To find a crystal among 9 crystals of space group Cmmm with a formation energy of -0.88 eV/atom to within 0.09 eV/atom, sequential PBE calculations were carried out in VASP.

Prior calculations supplied the mean nearest-neighbour distance for the candidates, which is tabulated as follows.

| candidate | mean nearest-neighbour distance (Å) |
|---|---|
| VGaO4 | 1.8986 |
| GePbS2O2 | 2.1377 |
| Na5In3O4 | 2.2835 |
| ZrTa | 2.9504 |
| HfTiS2O2 | 2.1881 |
| ZrMo3N4 | 2.1628 |
| YSc6InN8 | 2.2631 |
| ZrHf2SnO8 | 2.0970 |
| TaMn | 2.5675 |

Among crystals of space group Cmmm, a larger mean nearest-neighbour distance had mostly gone with a higher formation energy in earlier results, and this was used to select the next candidate.

1. The first candidate was TaMn, with a calculated formation energy of 0.05 eV/atom.
2. The value lay above the target, and the search moved to a smaller mean nearest-neighbour distance. The candidate Na5In3O4, with a mean nearest-neighbour distance of 2.2835 Å, gave -0.93 eV/atom.

This crystal was accordingly the one sought, and no further candidates were examined after two runs.